# Screening crystals that contain lead for a given band gap

The search looks among 14 crystals that contain lead for one with a band gap of 2.54 eV, within 0.10 eV. Each candidate is calculated in turn with LAK in VASP 6.6.1. The crystal structures had been relaxed with PBEsol before these calculations.

For all candidates, the mean atomic mass is known in advance. The values are as follows.

```json
[
  {"candidate": "PbSnS2", "structure": "P4/mmm", "mean atomic mass (u)": 97.51},
  {"candidate": "SrHfTiPbO6", "structure": "F-43m", "mean atomic mass (u)": 61.72},
  {"candidate": "Si3Pb5", "structure": "R3m", "mean atomic mass (u)": 140.03},
  {"candidate": "SnPb2TeSe2", "structure": "I4mm", "mean atomic mass (u)": 136.44},
  {"candidate": "Si3Ge3PbC", "structure": "Cm", "mean atomic mass (u)": 65.17},
  {"candidate": "SiGeSnPbO8", "structure": "Pmmm", "mean atomic mass (u)": 46.22},
  {"candidate": "CdPb3Te4", "structure": "R-3m", "mean atomic mass (u)": 155.55},
  {"candidate": "ZnPbTe2", "structure": "P-4m2", "mean atomic mass (u)": 131.94},
  {"candidate": "HfGePbO6", "structure": "P2", "mean atomic mass (u)": 61.59},
  {"candidate": "BaSr2PbHF7", "structure": "Pm", "mean atomic mass (u)": 54.48},
  {"candidate": "CaMnPb", "structure": "P4/nmm", "mean atomic mass (u)": 100.74},
  {"candidate": "BaTi2PbO6", "structure": "P4/mmm", "mean atomic mass (u)": 53.63},
  {"candidate": "ScPb2BiO6", "structure": "P4/mmm", "mean atomic mass (u)": 76.43},
  {"candidate": "ScPb3Se4", "structure": "Pm-3m", "mean atomic mass (u)": 122.80}
]
```

Among crystals that contain lead, a higher mean atomic mass mostly goes with a smaller band gap, according to earlier results. The search made use of this. The first candidate is ScPb3Se4. Its band gap is 0.00 eV. This falls short of the target. BaSr2PbHF7 is chosen next, since its mean atomic mass of 54.48 u is lower. The result is 4.24 eV. By a linear estimate, the target lies at a mean atomic mass of about 81.87 u. The nearest candidate left is ScPb2BiO6 (76.43 u). It gives 0.56 eV. From the last two results, a linear estimate gives a mean atomic mass of about 64.62 u. The next candidate is Si3Ge3PbC, with 65.17 u. It gives 0.19 eV. The value for Si3Ge3PbC moved away from the target, against expectation. The mean atomic mass is therefore not the whole story. The search goes on. Since the value lies below the target, we move to a lower mean atomic mass and take HfGePbO6, at 61.59 u. It yields 2.54 eV. This crystal is the one sought. The search needed five runs in total.